The biaxial strain in the (0001) plane at which the in-plane stress of B2PN (R3m) reaches 9.25 GPa, within 1.00 GPa, was determined by calculations with GFN1-xTB in tblite. No runs can be made at settings other than -2, -1, +1 and +2 %.

The search was started at -1 %, where -4.94 GPa was obtained.

It is known that more stretching needs more tensile stress. With the current value too low, the search was therefore moved to +2 %, where 8.90 GPa was found.

This agrees with the target of 9.25 GPa within the tolerance. In total, two runs were made.